# Exercise: adjusting the share of Si replaced by Ti to set the density of SiO2 (I-42d)

The task is to find the share of Si replaced by Ti at which SiO2 (I-42d) has a density of 1.886 g/cm³, within 0.009 g/cm³. The calculations are carried out with PBEsol in VASP 6.6.1. Calculations are possible at 0, 25, 50, 75 and 100 %, but not at any setting in between.

Starting at 25 %, we obtain 2.069 g/cm³.

This lies above the target, and one point alone does not tell us which way to move. At 0 % we obtain 2.168 g/cm³.

From a straight line through the two most recent points, the target lies near 71 %. At 75 %, the nearest available setting, the result is 1.857 g/cm³.

Between 25 % and 75 % lies the target, so we run at 50 % and get 1.880 g/cm³.

That is within the tolerance, so the search finishes after four runs.